**Searching films with (10-10) faces that contain oxygen for a given electron affinity**

We want to find, among 13 films with (10-10) faces that contain oxygen, one with an electron affinity of 4.306 eV (within 0.100 eV). Each candidate is calculated in turn using PBEsol in VASP. Here is the band gap for each candidate, taken from earlier calculations:

| candidate | crystal structure | film | band gap (eV) |
|---|---|---|---|
| CuScO2(10-10) | R-3m | 5.5 Å | 0.9 |
| ScAl2GaO6(10-10) | P-3m1 | 10.9 Å | 2.4 |
| WTeO6(10-10) | R-3 | 4.4 Å | 1.1 |
| LiGaPb2O6(10-10) | P-31m | 14.0 Å | 0.2 |
| Al2GaInO6(10-10) | P-3m1 | 8.2 Å | 1.7 |
| ScAuO2(10-10) | P6_3/mmc | 13.9 Å | 1.9 |
| GaInO3(10-10) | P6_3/mmc | 5.8 Å | 1.3 |
| LaYO3(10-10) | R32 | 6.9 Å | 2.8 |
| MgO(10-10) | – | 14 Å, Mg at the surface | 2.9 |
| MgCdO2(10-10) | R-3m | 3.6 Å | 0.5 |
| GaInCu2O4(10-10) | P-3m1 | 13.6 Å | 0.4 |
| AlInCu2O4(10-10) | P-3m1 | 5.3 Å | 0.7 |
| Sc2GaInO6(10-10) | P-3m1 | 8.7 Å | 2.0 |

Earlier results for films with (10-10) faces that contain oxygen suggest that a larger band gap usually goes with a smaller electron affinity, and we use that to guide the choice.

Starting with GaInCu2O4(10-10), the calculated electron affinity is 4.704 eV. Too high, so the next choice is MgCdO2(10-10), whose band gap is larger at 0.5 eV. The result is 4.516 eV. The value is above the target. A crystal with a larger band gap is needed, so I took AlInCu2O4(10-10) (band gap of 0.7 eV), and it gives 4.357 eV. This crystal matches the target within tolerance, which ends the search.